The question is this. At which share of As replaced by P does the volume per atom of GaInSbAs (P3m1) reach 28.678 Å³, within 0.080 Å³? Calculations with PET-OMat-S+D3(BJ) in UPET will answer it. Calculations are available only at the following settings: 0, 25, 50, 75 and 100 %.

The search starts at 75 %, which gives 27.511 Å³.

The result lies too low. A single run cannot tell us the direction. A second run at 100 % gives 27.131 Å³.

The last step went the wrong way. The next run is at 25 %, on the other side. It gives 28.305 Å³.

A linear estimate from the last two results points to about 1 %. We take the closest setting, 0 %, and obtain 28.711 Å³.

That value falls within the tolerance, and the search stops here.